### The density of crystals of space group P3m1 that contain iridium and a search for a chosen value

I tried to identify which of 8 crystals of space group P3m1 that contain iridium has a density matching 13.36 g/cm³ within 0.10 g/cm³. For this I ran SevenNet-l3i5 calculations in SevenNet, one candidate at a time.

For every candidate the mean atomic mass was known beforehand, as shown in the table.

```
candidate   mean atomic mass (u)
Co2RhIr                   103.25
Co2Cu2PtIr                105.38
CoNiCuIr                   93.35
CoCuRhIr                  104.40
CoCuAgIr                  105.64
AlCoCuIr                   85.42
CoIrRu                    117.41
Al3CuIr                    67.34
```

Among crystals of space group P3m1 that contain iridium, a higher mean atomic mass mostly goes with a higher density, according to earlier results. This helped me decide which candidate to try.

The search started with Co2Cu2PtIr, whose density turned out to be 13.69 g/cm³. To bring the result down, I went to Co2RhIr, which has a lower mean atomic mass (103.25 u). Its result was 13.40 g/cm³. This crystal matches the target of 13.36 g/cm³ within the tolerance, which ended my search.